## Crystals of four elements: locating a crystal by its effective electron mass

Among 13 crystals of four elements, I searched for an effective electron mass of 0.32 mₑ within 0.02 mₑ, running PBEsol in the unnamed plane-wave code for one candidate at a time.

The table lists the minimum direct gap for each candidate, from previous calculations.

```
candidate    structure  minimum direct gap (eV)
Zn3HgSeS3          R3m                    0.979
Mg2GaAgS4        I-42m                    2.055
MgZnCd2S4           Pm                    1.646
LuAl2BO6           R32                    3.592
YGaCO           P6_3mc                    2.591
Mg2Be2TeSe3        R3m                    0.919
Th2PIO2           P4mm                    0.362
Sc2AlGa2N5       I-4m2                    2.194
Ba3ZrHf2O9      P4/mmm                    3.438
SnPbB2O6           R-3                    3.870
Ba2TaBiO6        Fm-3m                    2.511
ZnPbSeS            R3m                    1.440
ScAlGa2O6           P1                    3.226
```

In crystals of four elements, the minimum direct gap and effective electron mass have mostly moved together in earlier results: a larger minimum direct gap, a larger effective electron mass. That is used to pick the next candidate.

Mg2Be2TeSe3 first: 0.20 mₑ.

Too low, so next a crystal with a larger minimum direct gap: MgZnCd2S4 (1.646 eV), which gives 0.17 mₑ.

Contrary to the rule of thumb, MgZnCd2S4 lands further from the target, so more than minimum direct gap matters. Since the value is too low, a larger minimum direct gap is needed. YGaCO, with 2.591 eV, gives 0.62 mₑ.

From a straight-line estimate the target should lie at a minimum direct gap of about 1.961 eV. Next is Mg2GaAgS4 (2.055 eV), giving 0.21 mₑ.

Fitting a line through the last two results gives a minimum direct gap of roughly 2.199 eV. Of the remaining crystals, Sc2AlGa2N5 comes closest with 2.194 eV, and gives 0.33 mₑ.

This crystal meets the target within the tolerance. Total: five runs.